One candidate at a time, r2SCAN+D3(BJ) calculations in the unnamed plane-wave code give the maximum gap near the Fermi level of 9 selenium-doped crystals that contain sulfur until one reaches 1.104 eV, within 0.060 eV. The change in volume per atom of every candidate is known from earlier calculations and listed below.

```
candidate  crystal structure                      defect  change in volume (%)
WS2                      R3m  Se-doped, cell of 36 atoms                  0.70
ZnAg2SiS4                 Pc  Se-doped, cell of 32 atoms                  0.88
InSbTe2S                 R3m  Se-doped, cell of 35 atoms                 -0.28
InSbS                   C2/m  Se-doped, cell of 36 atoms                  0.50
CdCu2SiS4             Pmn2_1  Se-doped, cell of 32 atoms                  1.04
Sb2S3                   Pnma  Se-doped, cell of 40 atoms                  0.90
CuCSN                    R3m  Se-doped, cell of 32 atoms                  1.78
As2S3                   C2/m  Se-doped, cell of 30 atoms                  1.46
Sc2S3                   Fddd  Se-doped, cell of 40 atoms                  0.56
```

Earlier results for selenium-doped crystals that contain sulfur show that a larger change in volume per atom mostly goes with a larger maximum gap near the Fermi level. This guides the choice.

1. The first candidate is Se-doped CdCu2SiS4. Its maximum gap near the Fermi level comes out as 1.456 eV.
2. Above target, so Se-doped WS2 is chosen for its smaller change in volume per atom of 0.70 %. It yields 1.143 eV.

This is the crystal that was looked for.